For AlGaIn2S6 (P-6m2), the pressure giving a minimum direct gap of 0.21 eV within 0.01 eV is sought through PBE calculations in VASP. The accessible settings are limited to 0, 0.5, 1 and 2 GPa.

We start at 1 GPa and obtain 0.29 eV. This is too high, and one run does not indicate the direction, so a second run at 0.5 GPa follows. It gives 0.25 eV. From a straight line through the two latest results, the target lies near 0.00 GPa. We use 0 GPa, the closest setting, and obtain 0.21 eV. This value is within the tolerance, and the search stops here after three runs.